Task: among 8 crystals that contain magnesium, find one with a mean nearest-neighbour distance of 1.91 Å, within 0.04 Å. Method: PBE. Program: the unnamed code. One candidate per run.

Known mean atomic mass of the candidates:

```json
[
  {"candidate": "Mg2GeSnO6", "structure": "R3", "mean atomic mass (u)": 33.6},
  {"candidate": "Mg5Al3", "structure": "Amm2", "mean atomic mass (u)": 25.3},
  {"candidate": "LaMgAg2", "structure": "Heusler", "mean atomic mass (u)": 94.7},
  {"candidate": "MgCo6Ge6", "structure": "P6/mmm", "mean atomic mass (u)": 62.6},
  {"candidate": "MgZnCd4PdPt", "structure": "Fmm2", "mean atomic mass (u)": 105.1},
  {"candidate": "MgZn4CoO6", "structure": "P3m1", "mean atomic mass (u)": 36.7},
  {"candidate": "Li2MgMn3O8", "structure": "R-3m", "mean atomic mass (u)": 23.6},
  {"candidate": "Mg4Se3O", "structure": "R3m", "mean atomic mass (u)": 43.8}
]
```

For crystals that contain magnesium, earlier results link mean atomic mass and mean nearest-neighbour distance. A higher mean atomic mass mostly comes with a larger mean nearest-neighbour distance. The choice below follows this.

Run 1 is for Mg5Al3. It gives 3.00 Å. Too high. So the next candidate has a lower mean atomic mass. This is Li2MgMn3O8, at 23.6 u. Result: 1.93 Å. It meets the target of 1.91 Å within the tolerance. The search stops after two runs.